We want the ionisation energy of GaAs (wurtzite) at 5.459 eV, within 0.020 eV. Calculations with HSE06@PBE in GPAW tell us which thickness of a film with (11-20) faces achieves this. The structures come from an earlier relaxation with PBEsol. We restrict the search to 6, 8, 10 and 12 Å, since these are the only settings at which a run is possible.

At 6 Å, our first run yields 5.676 eV. Our first choice is the setting at one end of the range, and the result is too high. Only one side is left to search. We continue with 10 Å, which gives 5.454 eV. That value lies close enough to the target, 5.459 eV, and we stop after two runs.